**Computational search for a given band gap in crystals with the cubic perovskite structure that contain oxygen**

The search concerns which of 8 crystals with the cubic perovskite structure that contain oxygen has a band gap of 2.45 eV to within 0.10 eV. Candidates are evaluated one by one using mBEEF in VASP.

The volume per atom of each candidate, as known from earlier calculations, is listed in the following table.

\begin{tabular}{lr}
\hline
candidate & volume per atom (Å³) \\
\hline
BaTaO3 & 13.675 \\
BaScO3 & 14.914 \\
KTaO3 & 12.725 \\
SrSnO3 & 13.530 \\
LaGaO3 & 11.618 \\
BaNbO3 & 13.763 \\
GdGaO3 & 11.140 \\
SrTiO3 & 12.020 \\
\hline
\end{tabular}

Among crystals with the cubic perovskite structure that contain oxygen, a smaller band gap has mostly been found together with a larger volume per atom in earlier work. The selection is guided accordingly. The search begins with BaTaO3, for which a band gap of 0.00 eV is calculated. Since this result is too low, a crystal with a smaller volume per atom is selected next: LaGaO3, with 11.618 Å³, which gives 4.06 eV. From a straight line through the two most recent results, a volume per atom of about 12.434 Å³ is expected to meet the target. KTaO3 (12.725 Å³) comes closest among those left and gives 2.51 eV. This result is within the tolerance, so this crystal was identified as the one sought.